Locating the share of Se replaced by Cl at which MoSeS (sheet) attains a given maximum gap near the Fermi level

Calculations with LDA in CP2K are used to locate the share of Se replaced by Cl at which the maximum gap near the Fermi level of MoSeS (sheet) reaches 1.31 eV to within 0.02 eV. The crystal structures had been relaxed with r2SCAN before these calculations. Runs are limited to 0, 8.33, 12.5 and 25 %, and no intermediate settings are available.

Starting at 0 %, we obtain 1.49 eV.
A value that is too high at the outermost setting leaves only one direction for the search. The next run therefore used 8.33 %, and the value obtained was 1.30 eV.
The target value is thus reached within the tolerance, and the search ends at this point.
An interpolation between the runs places the exact value of 1.31 eV at about 7.89 %.